### A search over the biaxial strain in the (100) plane for a given density of Co3Pt2Si10 (I4/mmm)

Task: find the biaxial strain in the (100) plane that gave Co3Pt2Si10 (I4/mmm) a density of 6.91 g/cm³, to within 0.01 g/cm³. The calculations were done with r2SCAN in VASP 6.6.1. Only -1.5, -1, -0.5 and 0 % were open to calculation, so the answer had to be chosen from among these values.

A first run was made at 0 %. It gave 6.84 g/cm³.

Given a value that was too low, and given that stretching a crystal usually lowers its density, the search moved to -1 %. The calculation returned 6.91 g/cm³. This fell within the tolerance, so the search was complete after two runs.